**Finding the pressure at which PtSn2Se2S4 (P3m1) reaches a set change in volume per atom**

Question: which pressure gives PtSn2Se2S4 (P3m1) a change in volume per atom of −8.5 %, within 0.3 %? It is answered by runs with PBE+D3(BJ) in VASP 6.6.1. The setting must be one of 1, 2, 3 and 4 GPa, as no other runs are possible.

At 3 GPa, the first run gives −7.0 %. One run cannot tell which way lowers the value, so the next is at 2 GPa. It gives −5.1 %. By a linear estimate from the last two runs, the target lies near 3.8 GPa. The closest setting available, 4 GPa, gives −8.5 %. Since this lies within the tolerance of the target value, no further runs are needed.